A density of 8.2 g/cm³, within 0.1 g/cm³, is to be found among 13 crystals of space group I4/mmm that contain arsenic. Calculations with SevenNet-0 in SevenNet are carried out for one candidate at a time. The candidates are listed below together with their mean atomic mass, which is already known.

```
candidate,mean atomic mass (u)
EuNi2As2,83.8
YScAl2As4,60.9
CaFe2As2,60.3
Ca2Eu2As2O,78.6
KFe2As2,60.1
BaFe2As2,79.8
BaRu2As2,97.9
Zr4As4C,75.2
BaCr2As2,78.2
BaZn2As2,83.6
BaNi2As2,80.9
Pb4As,180.7
Ce2AsO2,77.4
```

The choice is guided by a trend seen in earlier results for crystals of space group I4/mmm that contain arsenic: among them, a higher mean atomic mass mostly goes with a higher density.

The first candidate is Pb4As, for which a density of 10.0 g/cm³ is obtained. This result is too high, so a crystal with a lower mean atomic mass is taken next: EuNi2As2, with a mean atomic mass of 83.8 u. It gives 8.2 g/cm³. This crystal is therefore the one that was sought, and the search ends.